Which of 12 crystals that contain nitrogen had a minimum direct gap of 4.3 eV, within 0.1 eV? The minimum direct gap was calculated for one candidate at a time with HSE06 in VASP. All crystal structures had been relaxed beforehand using PBE+D3(BJ). The table gives the mean atomic mass of each candidate, known in advance.

| candidate | structure | mean atomic mass (u) |
|---|---|---|
| AlB3N4 | Pmm2 | 14 |
| HfPbN2 | P3m1 | 103 |
| Zn2NCl | R3m | 45 |
| ZrPbN2 | P3m1 | 82 |
| AlBPN | P-6m2 | 21 |
| ZrIN | R-3m | 77 |
| ScNbBr2N2 | Pmm2 | 54 |
| HfTiN2Cl2 | P2_1/m | 54 |
| B2PN | Pmm2 | 17 |
| AlB3N4 | P-6m2 | 14 |
| Zn2IN | P3m1 | 68 |
| AlB6N7 | Fmm2 | 14 |

Previous calculations on crystals that contain nitrogen had shown a tendency for the minimum direct gap to be smaller when the mean atomic mass was higher. That tendency guided which candidate came next.

The calculation for Zn2IN, the first candidate, gave 1.3 eV. Since the value was below the target, AlB3N4 (Pmm2) was tried next, with a lower mean atomic mass of 14 u. The result was 4.3 eV. The match was close enough to 4.3 eV, and the search among the crystals ended with this one.